The aim is to find the biaxial strain in the (100) plane that brings the density of SnSiO4 (P2) to 4.014 g/cm³ within 0.010 g/cm³. We calculate this with rigid-ion Morse in LAMMPS. We compute this quantity only at -2.4, -1.2, 0, +1.2 and +2.4 %.

A first calculation at 0 % gives 3.952 g/cm³. So far the value is too low. The known trend that stretching a crystal usually lowers its density points toward -2.4 %, and the run there produces 4.088 g/cm³.

The straight line through the two most recent points crosses the target at roughly -1.1 %. Running at -1.2 %, as close as the settings allow, gives 4.018 g/cm³. The result meets the tolerance, and no further runs are needed.